## Screening sheets that contain antimony for a target effective electron mass

Target: an effective electron mass of 0.707 mₑ, within 0.020 mₑ, among 11 sheets that contain antimony. Each candidate is calculated in turn with PBEsol in GPAW 26.7.0.

The table below lists the minimum direct gap of each candidate, taken from earlier calculations.

<table>
<tr><th>candidate</th><th>minimum direct gap (eV)</th></tr>
<tr><td>BiSb5Te7Se2</td><td>0.8</td></tr>
<tr><td>Sb2AsPS8</td><td>1.0</td></tr>
<tr><td>BiSb3S6</td><td>1.0</td></tr>
<tr><td>InGe2SbS5</td><td>0.8</td></tr>
<tr><td>In2Sb2Te2SeS3</td><td>1.3</td></tr>
<tr><td>GaIn2Sb3S9</td><td>1.2</td></tr>
<tr><td>Sb2AsPO8</td><td>3.4</td></tr>
<tr><td>Sc2Sb2Te2SeS3</td><td>1.2</td></tr>
<tr><td>SbCl3</td><td>2.8</td></tr>
<tr><td>In2SbF</td><td>0.7</td></tr>
<tr><td>Bi2SbAsTe3Se3</td><td>1.0</td></tr>
</table>

As earlier results for sheets that contain antimony show, a larger minimum direct gap usually means a larger effective electron mass. Candidates are chosen with this in mind. A first calculation for GaIn2Sb3S9 returns 0.181 mₑ. Too low. Moving to a larger minimum direct gap, the next candidate is SbCl3 (2.8 eV), which gives 0.699 mₑ. That matches the target of 0.707 mₑ, and the search ends after two runs.